Tuning the minimum direct gap of ZnSiN2 (Pna2_1) by biaxial strain in the (001) plane

The question is at which biaxial strain in the (001) plane the minimum direct gap of ZnSiN2 (Pna2_1) equals 4.216 eV, to within 0.005 eV. It is answered by r2SCAN calculations carried out in VASP. Runs are available only at the following settings: -0.5, 0, +0.5 and +1 %.

Starting at +1 %, the result is 4.126 eV.

The first run used a setting at one end of the available range and gave a value below the target. Only settings on one side remain. The next run uses 0 % and gives 4.192 eV.

The last two results, joined by a straight line, put the target near −0.36 %. The run is made at −0.5 %, the closest available setting, and gives 4.218 eV.

The tolerance is met. No further runs are made.